For TiB (Pnma), the strain along [010] under uniaxial stress is to be found at which the mean nearest-neighbour distance comes to 2.0693 Å, with a tolerance of 0.0008 Å. The runs are done with r2SCAN in the unnamed plane-wave code. Only the settings -1.5, -1, -0.5 and 0 % can be used for the runs.

The search is started at 0 %, where 2.0793 Å results.

Because stretching a crystal usually moves its atoms apart, a value that is too high indicates on which side the next setting should lie. The setting −1 % was taken and yielded 2.0690 Å.

The target of 2.0693 Å is reached within the tolerance. No further settings were tried.